### Selecting from crystals of three elements by band gap

Calculations with PBE+D3 in ABINIT 10.8.3 are used to find which of 9 crystals of three elements has a band gap of 3.473 eV. Candidates are taken one by one, and a deviation of up to 0.100 eV is accepted. The structures were relaxed with a different method, PBE+D3(BJ), before these calculations.

The table below gives the mean atomic mass of each candidate, known in advance.

| candidate | structure | mean atomic mass (u) |
|---|---|---|
| As2Te2Se | C2/m | 96.8 |
| BiSbI6 | R3 | 136.5 |
| LiH2N | P4_2/ncm | 5.7 |
| SnPbP2 | R3m | 97.0 |
| In2TeSe | Cm | 109.1 |
| Sn2Se3S | P3m1 | 84.4 |
| As2Te2Se | R-3m | 96.8 |
| LiH2N | I-4 | 5.7 |
| LiH2N | P-42_1m | 5.7 |

The search relies on a trend seen in earlier results for crystals of three elements. Those with a higher mean atomic mass mostly have a smaller band gap.

The first calculation, for In2TeSe, gives 0.209 eV.

The value lies below the target, so the next candidate needs a lower mean atomic mass. LiH2N (P4_2/ncm), with 5.7 u, gives 3.506 eV.

That settles it: this is the crystal that was looked for.